Which of 14 crystals that contain lead has a Debye temperature of 93.8 K, within 20.0 K? To find out, we calculate the Debye temperature with PET-OMat-S in UPET, one candidate at a time.

We begin with what earlier calculations tell us: the volume per atom of every candidate, shown in the table below.

| candidate | structure | volume per atom (Å³) |
|---|---|---|
| NbAlPb2O6 | P4/mmm | 12.67 |
| SrFe2PbO6 | P4/mmm | 12.03 |
| MgPb2Se2S | P-3m1 | 25.94 |
| Si6PbC7 | I-4m2 | 11.44 |
| CdSnPbSe3 | Cm | 27.35 |
| Si5Pb | P-1 | 23.22 |
| CdCu2PbTe4 | I-42m | 31.88 |
| ZrGe5Pb4 | I-4 | 32.82 |
| TaPb2BiS6 | C2/m | 25.42 |
| BaFe2PbO6 | P4/mmm | 12.58 |
| Ge9Pb | Imm2 | 25.68 |
| SiPb3 | P6_3mc | 36.71 |
| Ni2PbAs2H2O10 | C2/m | 11.49 |
| Li2TlPb | Heusler | 21.91 |

To choose among the candidates, we relied on a trend seen in earlier results for crystals that contain lead: a larger volume per atom mostly goes with a lower Debye temperature. We start with SrFe2PbO6. Its Debye temperature is 479.6 K. This is too high, so we next take a crystal with a larger volume per atom: CdSnPbSe3, whose volume per atom is 27.35 Å³. It gives 175.1 K. A linear estimate from the last two results points to a volume per atom of roughly 31.44 Å³. Among the crystals not yet calculated, CdCu2PbTe4 is nearest at 31.88 Å³, and we obtain 154.3 K. Since we are above the target, we look for a larger volume per atom. For ZrGe5Pb4 it is 32.82 Å³, and the result is 95.2 K. This is the crystal we were looking for, so the search ends here after four runs.